This search looked for a crystal among 13 crystals that contain oxygen with a mean nearest-neighbour distance of 2.1712 Å, within 0.0200 Å. The mean nearest-neighbour distance was computed one candidate at a time, with MS0 in VASP 6.6.1.

For all candidates, the mean atomic mass was already available, as shown in the table.

```
candidate         structure  mean atomic mass (u)
TiSiO4                I-4m2                  23.3
Zr3HfO8               I-42m                  48.3
BaTaNO2                P4mm                  72.9
LaGaO3                 R-3c                  51.3
KTaO3      cubic perovskite                  53.6
Mg3Zn2O5               R-3m                  28.4
ZrO2               P4_2/nmc                  41.1
NaNbO3                 P4mm                  32.8
CuScO2             P6_3/mmc                  35.1
BeO                P4_2/mnm                  12.5
TiSnO4                I-4m2                  38.4
Y2O3                  P-3m1                  45.2
Ca3MgO                Pm-3m                  32.1
```

Earlier results showed a trend for crystals that contain oxygen: those with a higher mean atomic mass mostly had a larger mean nearest-neighbour distance. This guided which candidate was tried.

The search began with CuScO2. Its mean nearest-neighbour distance came out as 1.9057 Å.

The value was too low. The next candidate therefore had a higher mean atomic mass: LaGaO3, with 51.3 u, which gave 2.0683 Å.

This was too low, so a crystal with a higher mean atomic mass was chosen next: KTaO3, whose mean atomic mass was 53.6 u. It gave 2.1637 Å.

This crystal was therefore the one sought, found after three runs.